At which pressure does the maximum zone-centre phonon frequency without LO shift of YSe (rock salt) reach 220 cm⁻¹, within 1 cm⁻¹? I ran r2SCAN calculations in GPAW to find out. The runs are limited to the following settings: 0, 1.5, 3 and 4.5 GPa.

Starting point 0 GPa, result 207 cm⁻¹. First run: an extreme setting, and the value is too low. There is nothing further out in that direction, so the search moves the other way. 3 GPa gives 220 cm⁻¹. Close enough to the target of 220 cm⁻¹. Done after two runs.